The question: which of 8 crystals that contain gallium has a band gap of 2.90 eV, within 0.09 eV? The band gap is calculated with PBE0 in VASP, one candidate at a time.

For each candidate, the mean atomic mass is already known:

```
candidate,structure,mean atomic mass (u)
GaAl3As4,Amm2,56.29
GaS,P6_3/mmc,50.89
Ga3AsP2,Imm2,57.67
GaSb,zinc blende,95.74
GaN,zinc blende,41.87
Ga3BAs4,Amm2,64.96
GaSb,I-4m2,95.74
GaN,wurtzite,41.87
```

Among crystals that contain gallium, a higher mean atomic mass mostly goes with a smaller band gap. Earlier results show this. It guides which candidate to try next.

The search begins with GaSb (I-4m2), which gives 0.00 eV. Too low. The next choice is GaN (zinc blende), whose mean atomic mass is lower, at 41.87 u. Its result is 3.74 eV. The linear estimate from the last two results is a mean atomic mass of about 53.97 u. Among the remaining candidates, GaAl3As4 is nearest, with 56.29 u. The result is 2.67 eV. Linear estimate from the last two results: mean atomic mass about 53.19 u. Closest remaining candidate GaS (50.89 u) gives 2.99 eV. This is the crystal we were looking for. Its result matches the target, 2.90 eV.